To find the strain along [0001] under uniaxial stress at which Ga2O3 (R-3c) has a density of 6.16 g/cm³ (within 0.01 g/cm³), I ran a series of MACE-MPA-0 calculations in MACE 0.3.16. Calculations can only be run at the following settings: -1.2, 0, +1.2 and +2.4 %.

At 0 %, the calculation gives 6.25 g/cm³.

Because stretching a crystal usually lowers its density, and the current value is too high, the appropriate next step is +2.4 %. The run there gives 6.17 g/cm³. This agrees with 6.16 g/cm³ within the tolerance, so no further runs are needed.